Calculations with PBEsol in VASP serve to locate the share of Pt replaced by Ir at which Pt (fcc) reaches a heat capacity at 300 K of 25.35 J/(K·mol of atoms), within 0.04 J/(K·mol of atoms). Only the settings 0, 25, 50, 75 and 100 % were available for the runs.

The first run, at 25 %, gives 25.59 J/(K·mol of atoms).
A second run at 50 % is needed, because the value is too high and one point alone does not show the direction. It gives 25.41 J/(K·mol of atoms).
That step was in the right direction yet too small. Going further, to 100 %, gives 24.87 J/(K·mol of atoms).
Between 50 % and 100 % the value crosses the target. The next run, at 75 %, gives 25.23 J/(K·mol of atoms).
No available setting reaches the target of 25.35 J/(K·mol of atoms) within the tolerance. It lies between the results for the neighbouring settings 50 % and 75 %, but neither comes close enough. The closest is 50 %, with 25.41 J/(K·mol of atoms), and a straight line between the two results reaches 25.35 J/(K·mol of atoms) at about 58 %.